Which of 8 crystals of space group Pmmn has a minimum direct gap of 1.1 eV within 0.1 eV? The minimum direct gap is calculated with LDA in CP2K 2026.2, one candidate at a time. The table gives the known mean atomic mass of each candidate.

| candidate | mean atomic mass (u) |
|---|---|
| AlClO | 26.1 |
| ZrIN | 77.4 |
| MgZnO2 | 30.4 |
| ZrBrN | 61.7 |
| V2O5 | 26.0 |
| ZrTiO4 | 33.8 |
| ZrNCl | 46.9 |
| GaSBr | 60.6 |

Previous results for crystals of space group Pmmn link a higher mean atomic mass mostly to a smaller minimum direct gap, and the choice is based on this.

We start with MgZnO2, whose minimum direct gap comes out as 2.2 eV.

Being too high, the result calls for a higher mean atomic mass. ZrNCl, with 46.9 u, gives 1.8 eV.

A straight line through the last two results puts the target at a mean atomic mass of about 75.8 u. Of those left, ZrIN (77.4 u) comes nearest and gives 1.1 eV.

It is thus the crystal sought, identified after three runs.